The aim is the pressure at which the density of ZnFeCoSi (F-43m) comes to 7.39 g/cm³, within 0.02 g/cm³. The runs use PBE in SIESTA. No setting other than 0, 3, 6 and 9 GPa can be run.

At 3 GPa, the first run yields 7.27 g/cm³.

The value so far is too low. Since pressure raises the density, the next run uses 9 GPa, which gives 7.49 g/cm³.

Drawing a straight line through the last two points puts the target near 6.3 GPa. At 6 GPa, the nearest available setting, the value is 7.40 g/cm³.

The result lies close enough to 7.39 g/cm³, within the tolerance, and the search is complete.